I looked for a crystal among 9 crystals that contain cadmium whose elastic constant C12 is 123 GPa to within 3 GPa, computing one at a time with MACE-MPA-0 in MACE.

Previous calculations provide the volume per atom for each candidate, listed below.

```
candidate          volume per atom (Å³)
MgZnCd2Se4 (I-4)                   27.7
BaCd3Te4 (Pm-3m)                   33.5
CdSnP2 (R3m)                       26.5
Zn2CdO3 (P3m1)                     13.8
Ca2Zn2CdO5 (R3m)                   15.6
BaCd2SbP (P3m1)                    29.7
Ti2CdHg (Heusler)                  19.0
Ca2CdHgS4 (P3m1)                   29.2
CdNi3C (Pm-3m)                     11.5
```

The choice uses a trend from earlier results for crystals that contain cadmium: where the volume per atom is larger, the elastic constant C12 is mostly lower.

First candidate Ca2Zn2CdO5, result 72 GPa. Too low. A smaller volume per atom should help, so the next candidate is CdNi3C, with a volume per atom of 11.5 Å³. It gives 124 GPa. It matches 123 GPa, which ends the search after two runs.